Search over share of Si replaced by Ge for a prescribed density of Si (diamond)

The aim is to find the share of Si replaced by Ge at which the density of Si (diamond) reaches 2.797 g/cm³, within 0.200 g/cm³. This is determined by calculations with PBEsol in VASP. The set of admissible settings is restricted to 0, 25, 50, 87.5 and 100 %.

Starting at 50 %, the value obtained is 3.936 g/cm³. As the value is too high and its dependence on the setting is not yet known, the next run is made at 25 %, with the result 3.156 g/cm³. The last step went in the right direction but not far enough, so the next run is made further on, at 0 %. It gives 2.323 g/cm³. For the neighbouring settings 0 % and 25 %, the calculated values enclose the target of 2.797 g/cm³. Neither is within the tolerance, so the search closes without a result. The closest value, 3.156 g/cm³, belongs to 25 %, and a linear estimate places the target near 14 %.

The table below lists each of the runs described above in the sequence in which they were carried out.

```
share replaced (%)  density (g/cm³)
50                            3.936
25                            3.156
0                             2.323
```